# Searching crystals with the cubic perovskite structure for a target lattice parameter a

The target is a lattice parameter a of 5.2963 Å, within 0.0700 Å. There are 11 crystals with the cubic perovskite structure to choose from. Candidates are calculated one by one, using r2SCAN in VASP. The table below shows the known mean atomic mass of each candidate.

| candidate | mean atomic mass (u) |
|---|---|
| VPbS3 | 70.9 |
| RbWO3 | 63.5 |
| CsPbCl3 | 89.3 |
| CsCaH3 | 35.2 |
| SrSnS3 | 60.5 |
| GaFeO3 | 34.7 |
| KWO3 | 54.2 |
| NaWO3 | 51.0 |
| GdGaO3 | 55.0 |
| TlHgCl3 | 102.3 |
| CsCaBr3 | 82.5 |

Among crystals with the cubic perovskite structure, a higher mean atomic mass mostly goes with a larger lattice parameter a. Earlier results show this. We use it to pick the next candidate. The first candidate is GdGaO3. Its lattice parameter a comes out at 3.8180 Å. The value is too low. The next crystal, TlHgCl3, has a higher mean atomic mass: 102.3 u. It gives 5.2616 Å. That is close enough to 5.2963 Å. So this crystal is the answer. It took two runs.